# Searching crystals that contain ruthenium for a given degree of spin polarisation near the Fermi level

Target: a degree of spin polarisation near the Fermi level of 100.52 %, with a tolerance of 3.00 %, from a pool of 10 crystals that contain ruthenium. We calculate candidates one by one with r2SCAN in the unnamed plane-wave code. Structure relaxation was done first, with PBEsol, and the values here build on those structures. This table gives the known mean atomic mass for every candidate.

| candidate | structure | mean atomic mass (u) |
|---|---|---|
| Co3RuSi4 | R3 | 48.78 |
| RuWO5 | I4mm | 52.13 |
| CuRu3 | Cu3Au type | 91.69 |
| Ni6PtRu | Pmm2 | 81.04 |
| Sr2ZrRuO6 | I4/m | 46.35 |
| Cr3RuAs4 | P2/m | 69.59 |
| CoRu2Sn | Heusler | 94.95 |
| BaCaRu2O6 | Pm | 47.55 |
| CoRu | CsCl type | 80.00 |
| Sr2TiRuO6 | I4/m | 42.02 |

For crystals that contain ruthenium, earlier results point to a pattern: when the mean atomic mass is higher, the degree of spin polarisation near the Fermi level is mostly lower. We choose candidates with that in mind.

The first calculation, for Co3RuSi4, gives a degree of spin polarisation near the Fermi level of 60.82 %.

The result falls short, so we pick Sr2TiRuO6, whose mean atomic mass is lower at 42.02 u. We get 100.00 %.

That matches the target 100.52 % within the tolerance, so this is the crystal we wanted.